# Finding a crystal with a given density among crystals of space group P-43m that contain nitrogen

The question is which of 9 crystals of space group P-43m that contain nitrogen has a density of 6.223 g/cm³ within 0.100 g/cm³. To answer it, we calculate the density with r2SCAN in VASP 6.6.1, taking the candidates one by one.

As a guide, the following table gives the known mean atomic mass of each candidate.

```
candidate  mean atomic mass (u)
In4AsN3                      72
Al4P3N                       27
AlIn3N4                      53
Al4AsN3                      28
ScAl3N4                      23
Ga4AsN3                      49
SiGeC4N8                     19
LaSc3N4                      41
Ga4Sb3N                      82
```

Since earlier results for crystals of space group P-43m that contain nitrogen mostly pair a higher mean atomic mass with a higher density, we can use the mean atomic mass to steer the search among these candidates.

We start with Ga4AsN3, whose density comes out as 5.914 g/cm³.

Since the value is too low, the search turns to a higher mean atomic mass, choosing In4AsN3 (72 u). It gives 6.495 g/cm³.

As the last result is too high, we pick AlIn3N4, whose mean atomic mass of 53 u is lower, and find 6.272 g/cm³.

The result lies close enough to the target of 6.223 g/cm³, and this crystal is therefore the one sought.